Search over share of As replaced by Sb for a given mean nearest-neighbour distance of Ga5InAs3P3 (Pm)

The runs below seek the share of As replaced by Sb at which Ga5InAs3P3 (Pm) has a mean nearest-neighbour distance of 2.4432 Å, within 0.0030 Å. All of them were carried out with PET-OMat-S in UPET. The settings available for runs are 0, 33.3, 66.7 and 100 %, and each run uses exactly one of them.

A first calculation at 66.7 % returns 2.4615 Å. This is too high, and a single run does not show which way to move, so a second run is made at 0 %, which gives 2.4245 Å. A linear estimate from the last two runs places the target near 34 %, so the next run is made at the nearest available setting, 33.3 %. It yields 2.4431 Å. This meets the target of 2.4432 Å within the tolerance, and the search stopped after three runs in total.